## Screening of crystals of space group P-42m that contain nitrogen for a target lattice parameter a

Calculations with PBEsol in the unnamed plane-wave code were performed for one candidate at a time, to identify which of 8 crystals of space group P-42m that contain nitrogen has a lattice parameter a of 4.614 Å within 0.005 Å. Known values of the mean atomic mass for the candidates are as follows.

| candidate | mean atomic mass (u) |
|---|---|
| Al2GaInN4 | 37 |
| Sc2Ga5InN8 | 42 |
| Al2Ga5InN8 | 39 |
| Al2InBN4 | 29 |
| Ga5InAs2N8 | 45 |
| ScAl2InN4 | 34 |
| Al2InAsN4 | 37 |
| YAl2InN4 | 39 |

Within crystals of space group P-42m that contain nitrogen, earlier results link a higher mean atomic mass to a larger lattice parameter a in most cases. The candidates were chosen on this basis. The search starts with YAl2InN4, which gives 4.676 Å. Since the value exceeds the target, Al2InAsN4 was taken next because of its lower mean atomic mass of 37 u. The result is 4.616 Å. The result matches the target of 4.614 Å within the tolerance, so this is the crystal sought.